Among 11 crystals of four elements, we search for one with a maximum zone-centre phonon frequency without LO shift of 660 cm⁻¹ within 20 cm⁻¹, calculating each candidate separately with SevenNet-l3i5 in SevenNet. Before starting, we collect the mean nearest-neighbour distance of each candidate from earlier calculations in a table.

| candidate | structure | mean nearest-neighbour distance (Å) |
|---|---|---|
| Cd4Te2SeS | P4/mmm | 2.874 |
| HfTaNiSi2 | I-4m2 | 2.511 |
| LaRu3SiGe | P6_3/mmc | 2.620 |
| Sc2ZrSiO7 | Cm | 1.846 |
| Cd2AuPtPb2 | F222 | 2.947 |
| TiTaVC3 | P3m1 | 2.154 |
| ZrHf4CN4 | R3m | 2.259 |
| Co2Pd2Si3Ge | Pm | 2.353 |
| AlRuBi2O6 | R-3 | 2.041 |
| AlGa3In2Sb6 | P3m1 | 2.724 |
| Sr2TeSeO6 | Pm | 1.981 |

Among crystals of four elements, earlier results show that the maximum zone-centre phonon frequency without LO shift is mostly lower where the mean nearest-neighbour distance is larger. This rule guides the search.

The first candidate is AlGa3In2Sb6, whose maximum zone-centre phonon frequency without LO shift comes out as 253 cm⁻¹. To bring the value up, the next candidate has a smaller mean nearest-neighbour distance: TiTaVC3 (2.154 Å). It returns 663 cm⁻¹. Since this crystal meets the target, the search is complete after two runs.